For BeO (wurtzite), we search for the strain along [0001] under uniaxial stress that brings the uniaxial stress to -13.040 GPa, accepting any result within 1.000 GPa. All runs use PBEsol in VASP. Runs are available at -3, -1.5, +1.5 and +3 % and at no other settings.

Starting at -1.5 %, we get a result of -6.762 GPa. The value obtained so far is too high. Since more stretching needs more tensile stress, the next run uses -3 %, which gives -13.568 GPa. This is within the tolerance, so the search is complete.